### Finding a suitable formation energy among crystals that contain arsenic

Which of 12 crystals that contain arsenic has a formation energy of -0.244 eV/atom, to within 0.040 eV/atom? We calculate the formation energy for one candidate at a time, using r2SCAN in GPAW. The mean atomic mass is already known for all the candidates. It is listed below.

| candidate | mean atomic mass (u) |
|---|---|
| Zn2SiGeAs4 (Ama2) | 66 |
| Al8In2Sb4AsP5 (Cm) | 58 |
| B4AsN3 (Cm) | 20 |
| GaInB2As4 (P4/mmm) | 63 |
| CaAsP2 (C2/m) | 44 |
| LiAsSe2 (C2/m) | 60 |
| In4AsP3 (Cm) | 78 |
| Al3InAs2P2 (P1) | 51 |
| InBBiAs (R3m) | 102 |
| CaLiGaAs2 (P3m1) | 53 |
| Ga4Sb3As (Cmmm) | 90 |
| Al5GaSb2As4 (Pmm2) | 62 |

Among crystals that contain arsenic, a higher mean atomic mass has mostly gone with a higher formation energy in earlier results, and this helps us decide what to try next. We begin with Al8In2Sb4AsP5, which gives a formation energy of -0.443 eV/atom. Too low. Following the rule of thumb, we move to a higher mean atomic mass and try Zn2SiGeAs4 (66 u), which gives -0.221 eV/atom. The result is near enough to -0.244 eV/atom, and this crystal is the one we wanted.